**Search among crystals of two elements for a prescribed maximum zone-centre phonon frequency without LO shift**

From a set of 10 crystals of two elements, a crystal with a maximum zone-centre phonon frequency without LO shift of 267.17 cm⁻¹, within 30.00 cm⁻¹, is to be found by successive PBE calculations with VASP 6.6.1. Values of the mean nearest-neighbour distance from earlier calculations are given below for all candidates.

```json
[
  {"candidate": "MnS", "structure": "rock salt", "mean nearest-neighbour distance (Å)": 2.55},
  {"candidate": "HgTe", "structure": "wurtzite", "mean nearest-neighbour distance (Å)": 2.88},
  {"candidate": "ZnBe5", "structure": "P6/mmm", "mean nearest-neighbour distance (Å)": 2.20},
  {"candidate": "PbTe", "structure": "NiAs type", "mean nearest-neighbour distance (Å)": 3.30},
  {"candidate": "Ag2Se", "structure": "I4/mmm", "mean nearest-neighbour distance (Å)": 2.79},
  {"candidate": "TiO2", "structure": "Fd-3m", "mean nearest-neighbour distance (Å)": 1.82},
  {"candidate": "ZnGa2", "structure": "P4/mmm", "mean nearest-neighbour distance (Å)": 2.67},
  {"candidate": "Mn3Ga", "structure": "Pm-3n", "mean nearest-neighbour distance (Å)": 2.33},
  {"candidate": "TiRu", "structure": "CsCl type", "mean nearest-neighbour distance (Å)": 2.67},
  {"candidate": "BP", "structure": "wurtzite", "mean nearest-neighbour distance (Å)": 1.96}
]
```

Among crystals of two elements, a lower maximum zone-centre phonon frequency without LO shift has mostly been found together with a larger mean nearest-neighbour distance in earlier work. The selection is guided accordingly. The first candidate, PbTe, yields a maximum zone-centre phonon frequency without LO shift of 102.81 cm⁻¹. Since this result is too low, a crystal with a smaller mean nearest-neighbour distance is selected next: HgTe, with 2.88 Å, which gives 124.33 cm⁻¹. As the result is too low, ZnGa2 is calculated next, its mean nearest-neighbour distance of 2.67 Å being smaller. It yields 187.60 cm⁻¹. Taking a straight line through the preceding two results, a mean nearest-neighbour distance near 2.41 Å is predicted. Among the remaining crystals, Mn3Ga (2.33 Å) is nearest and yields 299.82 cm⁻¹. Linear estimation based on the last two results indicates a mean nearest-neighbour distance of roughly 2.43 Å. The candidate nearest to this, MnS at 2.55 Å, results in 224.47 cm⁻¹. The wanted crystal could not be located among the candidates examined. It is inferred from the results and the governing rule that its mean nearest-neighbour distance lies between 2.33 Å and 2.55 Å, a range in which no untried candidate is found. Across the five runs performed, the closest value, 299.82 cm⁻¹, was computed for Mn3Ga.